# Data on ZnHgTeSe (P3m1): ionisation energy versus thickness of a film with (11-20) faces

The aim here is to find the thickness of a film with (11-20) faces at which the ionisation energy of ZnHgTeSe (P3m1) reaches 5.72 eV within 0.01 eV, using SCAN calculations in VASP 6.6.1. Each structure entered these calculations after a prior relaxation with r2SCAN. Runs are available at 6.5, 8.6, 10.8 and 12.9 Å and at no other settings, which means the setting in question can only be one of these.

Starting at 12.9 Å, the calculation gives 5.49 eV. With the first run placed at an extreme setting and its result too low, the remaining choices all lay on one side of it. The search therefore continued with 8.6 Å, and the result there was 5.64 eV.

Since the step was in the right direction yet too small, the next setting, 6.5 Å, lies further on. It gives 5.71 eV. The result is within the tolerance of the target, which concludes the search.

For reference, the runs discussed so far are listed below in chronological order.

| thickness (Å) | ionisation energy (eV) |
|---|---|
| 12.9 | 5.49 |
| 8.6 | 5.64 |
| 6.5 | 5.71 |